The question is this. At what pressure does the lattice parameter c of KI (NiAs type) reach 8.623 Å, within 0.040 Å? We answer it with PBE calculations in VASP. Only a fixed set of settings is allowed: 0, 1, 2 and 3 GPa.

Run one, at 1 GPa, returns 8.511 Å. So far the value is too low. Since pressure usually shortens the lattice parameters, the search moves to 0 GPa. The result is 8.686 Å. We stop here with no setting found. Between the neighbours 0 GPa and 1 GPa, the results straddle 8.623 Å. Neither is within the tolerance. 0 GPa is nearest, giving 8.686 Å. A straight line through both results hits the target at around 0.4 GPa.